## Screening crystals of space group Cmc2_1 by minimum direct gap

Which of 11 crystals of space group Cmc2_1 has a minimum direct gap of 0.675 eV, within 0.090 eV? We calculate the minimum direct gap for one candidate at a time with PBE in CP2K.

From earlier calculations, the formation energy of each candidate is already known, and the table below lists these values.

```
candidate  formation energy (eV/atom)
Sr2YInTe5                     -1.3122
ScNbO4                        -2.9607
LaTaO4                        -3.2608
TaInO4                        -2.2680
Ti2SeN2                       -1.2286
BaCa2As2                      -1.1322
ZrGeTe4                       -0.5228
Cd3Se2S                       -0.6696
NbInO4                        -2.1013
Ti2SN2                        -1.3023
Sc2HfGeO7                     -2.8170
```

Earlier results for crystals of space group Cmc2_1 show that those with a higher formation energy mostly have a smaller minimum direct gap, and we use this to guide the choice.

Starting with NbInO4, we get 2.401 eV. To bring the result down, we choose ZrGeTe4, whose formation energy is higher at -0.5228 eV/atom. The calculation gives 0.527 eV. A linear estimate from the last two results places the target near a formation energy of -0.6475 eV/atom. The closest remaining candidate is Cd3Se2S, at -0.6696 eV/atom, which gives 0.620 eV. The value agrees with the target within the tolerance, and the search is complete after three runs.